The aim is to find, among 11 crystals that contain lithium, one with a transverse speed of sound of 1.523 km/s to within 0.090 km/s. Each candidate is calculated in turn with MACE-MPA-0 in MACE 0.3.16.

Earlier calculations give the mean nearest-neighbour distance of each candidate:

\begin{tabular}{lr}
\hline
candidate & mean nearest-neighbour distance (Å) \\
\hline
NaLiTa2O6 (Cmmm) & 2.0878 \\
Li5TaS5 (C2/m) & 2.4501 \\
LiInS2 (P3m1) & 2.4327 \\
Li2NbSbO6 (R-3) & 2.0046 \\
LiMgH2 (P4/mmm) & 2.0292 \\
Li2Ta3MnO8 (R3m) & 2.0321 \\
LiGaNi3Cu3 (Amm2) & 2.5180 \\
Li2AlGaO4 (C222\_1) & 1.8409 \\
Li2TaNbO6 (P4/m) & 2.0722 \\
NaLi3Cu4O4 (Imm2) & 1.9309 \\
LiCd3 (Cu3Au type) & 3.0791 \\
\hline
\end{tabular}

The choice is guided by earlier results for crystals that contain lithium: where the mean nearest-neighbour distance is larger, the transverse speed of sound is mostly lower.

1. The first candidate is Li5TaS5, and its transverse speed of sound comes out as 2.795 km/s.
2. This is too high, so the next candidate has a larger mean nearest-neighbour distance: LiCd3, with 3.0791 Å. It gives 1.488 km/s.

With 1.488 km/s, LiCd3 reaches the target of 1.523 km/s after two runs.